### Picking a crystal by density of states near the Fermi level from among films that contain zirconium

The question here is which of 14 films that contain zirconium has a density of states near the Fermi level of 1.00 states/eV per atom, within 0.03 states/eV per atom. We calculate the density of states near the Fermi level one candidate at a time with PBEsol in VASP 6.6.1.

Here is the mean nearest-neighbour distance for each candidate, known from earlier calculations:

| candidate | crystal structure | film | mean nearest-neighbour distance (Å) |
|---|---|---|---|
| ZrHfSi2(010) | Pmc2_1 | 5.2 Å | 2.5464 |
| Zr2ZnNiGe2(010) | Immm | 7.7 Å | 2.5779 |
| Zr3Ga2(100) | P4/mbm | 10.9 Å | 2.7018 |
| ZrSi2(001) | Cmcm | 3.7 Å | 2.4793 |
| Zr2SnC(11-20) | P6_3/mmc | 6.7 Å | 2.3815 |
| ZrN(110) | rock salt | 9.7 Å | 2.2017 |
| Zr2ZnAl2Ni(010) | C2/m | 3.8 Å | 2.5750 |
| ZrCd2(110) | I4/mmm | 8.8 Å | 2.9945 |
| ZrTaN2(010) | C2/m | 4.6 Å | 2.0638 |
| Zr2HfN3(110) | I4/mmm | 4.5 Å | 2.1963 |
| ZrHf3CN(010) | Amm2 | 7.5 Å | 2.2087 |
| ZrTi2CN2(110) | I4/mmm | 6.6 Å | 2.0821 |
| Zr2NbN3(10-10) | P-3m1 | 8.3 Å | 2.1167 |
| ZrTiCN(110) | P4/mmm | 9.0 Å | 2.1373 |

To choose the next candidate, we lean on earlier results for films that contain zirconium, which show that those with a larger mean nearest-neighbour distance mostly have a higher density of states near the Fermi level.

1. The first candidate is ZrTiCN(110), which gives 0.26 states/eV per atom.
2. As the result falls short of the target, Zr3Ga2(100), with a larger mean nearest-neighbour distance of 2.7018 Å, is calculated next and gives 1.28 states/eV per atom.
3. Linearly, the last two results point to a mean nearest-neighbour distance near 2.5468 Å. The closest candidate still open is ZrHfSi2(010) at 2.5464 Å, which gives 1.02 states/eV per atom.

This one works: ZrHfSi2(010) gives 1.02 states/eV per atom. That makes three runs altogether.